For TiSi2 (Fddd), the strain along [001] under uniaxial stress is sought at which the volume per atom comes to 14.18 Å³ (within 0.02 Å³). Calculations with PBE in VASP 6.6.1 were used for this. Only a fixed set of settings can be used for the runs, namely 0, +1, +2 and +3 %.

A first calculation was made at +1 %, giving 14.27 Å³.

The value so far is too high. Since stretching a crystal usually gives it more volume, the next run uses 0 %, which gives 14.17 Å³.

That lies within the tolerance, and no further runs were needed.

If the runs are interpolated, exactly 14.18 Å³ corresponds to about +0.10 %.